### Adjusting the pressure to obtain a chosen lattice parameter c for NbWO4 (P2_1/c)

To find the pressure at which NbWO4 (P2_1/c) has a lattice parameter c of 5.0471 Å, within 0.0030 Å, a series of PBE calculations was run in SIESTA 5.4.2. Runs can be performed at 0, 2, 4 and 6 GPa, and at no settings in between.

We start at 0 GPa, where the calculation yields 5.0533 Å. At this point the result is too high. It is known that pressure usually shortens the lattice parameters. This points the search toward 2 GPa, where the value is 5.0389 Å. Both neighbouring settings, 0 GPa and 2 GPa, miss the tolerance, although the target of 5.0471 Å lies between their results. The search therefore reports 0 GPa as the closest, with 5.0533 Å. Interpolating linearly between the two results gives an estimate of about 0.9 GPa.